For Ni3N (P6_322), the question is which biaxial strain in the (0001) plane brings the in-plane stress to -5.9 GPa, within 0.5 GPa. Runs with PBE in VASP 6.6.1 settle it. Calculations are available only at the following settings: -2, -1, +1 and +2 %.

At -1 %, the starting point, the result is -2.7 GPa.

It helps here to recall that more stretching needs more tensile stress. The value obtained so far is too high, so the next run uses -2 %, on the side this indicates, and yields -5.6 GPa.

With this result inside the tolerance, the search is complete. It took two runs.